Setting the strain normal to the plane of RbLaS2 (R-3m) by biaxial strain in the (0001) plane

Using VASP 6.6.1 at the PBE level, we searched for the biaxial strain in the (0001) plane giving RbLaS2 (R-3m) a strain normal to the plane of 1.4 %, within 0.1 %. Only -2, -1, +1 and +2 % can be used as settings for the runs.

We started at +1 %, which gives −0.7 %. At this stage the value is too low. Given that a crystal that is stretched in a plane usually gets thinner across it, the next setting is −1 %, at 0.7 %. Linearly, the target should lie near −2.0 %. The closest setting available is −2 %, and it gives 1.4 %. That falls within the tolerance, which ends the search after three runs.